Search for the pressure that yields a specified minimum direct gap in S (R-3)

Calculations with DSH, performed in VASP, are used to find the pressure that brings the minimum direct gap of S (R-3) to 2.8 eV within 0.1 eV. All calculations were performed on structures previously relaxed with HSE06+D3. The set of settings for which runs are possible is limited to 0, 2, 4 and 8 GPa.

The initial run is performed at 0 GPa and gives 4.3 eV. A value that was too high was obtained at the extreme setting used first, so that only one side of the range was left to be searched. The calculation with 2 GPa gave 3.5 eV. A linear estimate from the last two runs places the target at about 3.8 GPa. The calculation is therefore performed at 4 GPa, the closest available setting, and yields 3.2 eV. Assuming a linear dependence between the last two points, the target would be reached at about 6.7 GPa. At 8 GPa, the nearest setting available, 2.7 eV is obtained. Since the deviation from 2.8 eV is within the tolerance, this setting was accepted and the search was terminated after four runs.